Which pressure brings the Grüneisen parameter of IrO2 (rutile) to 0.810, give or take 0.010? The calculations below, done with PBEsol in VASP 6.6.1, settle it. The available runs are at 0, 3, 6, 9 and 12 GPa, and computing at any other setting was not possible.

The first run, at 9 GPa, gives 0.681. That is too low, and one run doesn't show which way to go, so the second run is at 12 GPa. It gives 0.619. From a linear estimate through the last two runs, the target should be near 2.8 GPa. The closest available setting, 3 GPa, gives 0.807. With that, the target is met within tolerance and no further runs are needed.